### The biaxial strain in the (0001) plane at which Si4Sn (R3m) reaches a chosen density

We look for the biaxial strain in the (0001) plane that brings the density of Si4Sn (R3m) to 3.313 g/cm³, allowing a deviation of 0.006 g/cm³. The runs are PBEsol calculations carried out in the unnamed plane-wave code. Here the available settings are -0.75, 0, +0.75 and +1.5 %, and results exist for no others.

Starting at +0.75 %, the result is 3.354 g/cm³. We know that stretching a crystal usually lowers its density. With the value so far too high, this tells us to continue with +1.5 %, and that run yields 3.316 g/cm³. That is close enough to the target, and the search is complete after two runs.